## Biaxial strain in the (001) plane as a means to set the band gap of GeSnO4 (P2/c)

The question is at which biaxial strain in the (001) plane the band gap of GeSnO4 (P2/c) reaches 3.09 eV, within 0.03 eV. Calculations with HSE06@PBE in GPAW answer it. The geometry of each crystal was relaxed beforehand, using PBE. Values can be obtained at -2, -1, 0, +1 and +2 %, but not in between.

A first run is made at +1 %. The result is 2.72 eV.

This is too low. One run does not show which way to go. So a second run is made at −1 %. It gives 2.99 eV.

A straight line through the last two points crosses the target at about −1.7 %. The run at −2 %, the nearest setting, gives 3.11 eV.

With this, the target is reached. Three runs were needed in total.

The table below lists all runs in the order in which they were made.

\begin{tabular}{lr}
\hline
strain (\%) & band gap (eV) \\
\hline
1 & 2.72 \\
-1 & 2.99 \\
-2 & 3.11 \\
\hline
\end{tabular}